For Al2AsP (R3m), which biaxial strain in the (0001) plane gives a band gap of 2.73 eV, within 0.01 eV? I find out by running PBE0@PBE calculations in GPAW 26.7.0. I took crystal structures that had already been relaxed with PBEsol. You can choose among -1, -0.5, 0, +0.5 and +1 %, since these are the settings at which runs can be done.

My first run, at 0 %, gives 2.69 eV. Since the result is too low and one run shows no direction, I add a run at -0.5 %. It gives 2.65 eV. A straight line through the last two runs reaches the target at about +0.50 %. The nearest setting available is +0.5 %, and it gives 2.73 eV. That is within the tolerance, which ends the search.